**Finding a target band gap among crystals of four elements**

I am searching 10 crystals of four elements for a band gap of 2.81 eV, within 0.10 eV, calculating one candidate at a time with MS2 in GPAW. The crystal structures had been relaxed with PBEsol before these calculations. Candidates with their mean atomic mass, known in advance:

<table>
<tr><th>candidate</th><th>mean atomic mass (u)</th></tr>
<tr><td>ScAl4InN6 (P3m1)</td><td>29</td></tr>
<tr><td>GaIn2TlTe4 (I222)</td><td>127</td></tr>
<tr><td>Ta2NbWGe8 (Pmmm)</td><td>102</td></tr>
<tr><td>Sc2AlGaN4 (P3m1)</td><td>30</td></tr>
<tr><td>Cs2MnTlH6 (Fm-3m)</td><td>53</td></tr>
<tr><td>HfGe2SnO8 (I-4m2)</td><td>48</td></tr>
<tr><td>Sc4ZnGa2Ru (R-3m)</td><td>61</td></tr>
<tr><td>AlCo3SnS2 (R-3m)</td><td>55</td></tr>
<tr><td>TaCu3Te2Se2 (Cmm2)</td><td>98</td></tr>
<tr><td>CaSnB2O6 (R-3)</td><td>28</td></tr>
</table>

I go by a trend among crystals of four elements: a higher mean atomic mass usually comes with a smaller band gap.

Candidate 1 is AlCo3SnS2. Result: 0.20 eV. The result is below the target, so I picked CaSnB2O6, with a lower mean atomic mass of 28 u. Result: 4.41 eV. Linear estimate: mean atomic mass about 38 u. Nearest remaining: Sc2AlGaN4, 30 u. Result: 2.72 eV. Good enough: this crystal meets the target, and it took three runs.